Finding the strain along [110] under uniaxial stress that gives BaSnO3 (cubic perovskite) a chosen uniaxial stress

This section follows a search for the strain along [110] under uniaxial stress at which the uniaxial stress of BaSnO3 (cubic perovskite) equals -3.778 GPa within 0.300 GPa, using PBE+rVV10L in VASP 6.6.1. It is worth keeping in mind that the runs are limited to a fixed set of settings, namely -1.5, -0.75, +0.75 and +1.5 %.

A first calculation at +1.5 % yields 3.363 GPa. As more stretching needs more tensile stress, and the present value is too high, the search moves towards +0.75 %. With this setting we obtain 1.706 GPa. The linear estimate from the last two runs is about -1.73 %. The nearest available setting is -1.5 %, and there the value is -3.577 GPa. The result therefore meets the target of -3.778 GPa within the tolerance, and we end the search.

The following table summarises the runs made, keeping the order in which they were done.

| strain (%) | uniaxial stress (GPa) |
|---|---|
| 1.5 | 3.363 |
| 0.75 | 1.706 |
| -1.5 | -3.577 |